The question here is at which biaxial strain in the (001) plane the maximum zone-centre phonon frequency without LO shift of TiO2 (rutile) reaches 762.7 cm⁻¹, within 3.0 cm⁻¹. Calculations with PBE in Quantum ESPRESSO are used to answer it. Within this work, runs are possible at 0, +0.75, +1.5 and +2.25 % and at no other settings.

Starting at 0 %, the calculation gives 770.9 cm⁻¹. A value that is too high at an end of the range leaves just one direction to go. So the search moves to +0.75 %. This run gives 758.0 cm⁻¹. No setting reaches the target. The neighbouring settings 0 % and +0.75 % give results on either side of 762.7 cm⁻¹, but neither lies within the tolerance. The closer of the two is +0.75 %, with 758.0 cm⁻¹. A straight line between the two results reaches the target at about +0.48 %.